### Adjusting pressure to reach a target volume per atom in GeSb2Te2Se2 (Imm2)

Using SevenNet-l3i5 in SevenNet, runs on GeSb2Te2Se2 (Imm2) are made at several values of pressure until the volume per atom comes to 28.4 Å³, within 0.1 Å³. No settings other than 0, 0.5, 1 and 2 GPa could be computed in this series.

At 0 GPa, the result was 30.0 Å³. It is known that pressure lowers the volume per atom. As the present value is too high, the search moved to 1 GPa, which gave 29.1 Å³. A straight line through the last two runs reaches the target at about 1.78 GPa. The nearest available setting, 2 GPa, gave 28.4 Å³. The target is thus met within the tolerance, and the search concludes.